**Screening crystals that contain sulfur for a chosen band gap**

We are looking for a band gap of 1.192 eV, within 0.050 eV, among 9 crystals that contain sulfur. The band gap is calculated for one crystal at a time, with N12-SX in VASP. Keep in mind that the geometries come from an earlier relaxation with r2SCAN+D3(BJ).

For every candidate the mean atomic mass is already known. Here it is:

| candidate | structure | mean atomic mass (u) |
|---|---|---|
| SnS2 | R-3m | 61 |
| SiS2 | CdI2 type | 31 |
| HfS2 | R-3m | 81 |
| Pt2SeS3 | P-3m1 | 94 |
| HfS2 | CdI2 type | 81 |
| HfS2 | Pa-3 | 81 |
| PtSeS | P3m1 | 102 |
| HfS2 | Fd-3m | 81 |
| PtS2 | CdI2 type | 86 |

For crystals that contain sulfur, earlier results show the mean atomic mass and the band gap mostly moving in opposite directions, so a higher mean atomic mass suggests a smaller band gap. That guides our choice. Our first calculation is for HfS2 (Fd-3m), and it gives a band gap of 1.436 eV. That's above the target. Next is PtS2, whose mean atomic mass is higher at 86 u, and it gives 1.514 eV. Contrary to what we expected, PtS2 is further from the target. Clearly, more than the mean atomic mass matters. Since the result exceeds the target, the next candidate has a higher mean atomic mass. This is PtSeS (102 u), which gives 0.795 eV. A linear estimate from the last two results suggests a mean atomic mass of roughly 93 u. We take Pt2SeS3, whose mean atomic mass of 94 u is nearest, and get 1.188 eV. So this crystal is the one we were looking for.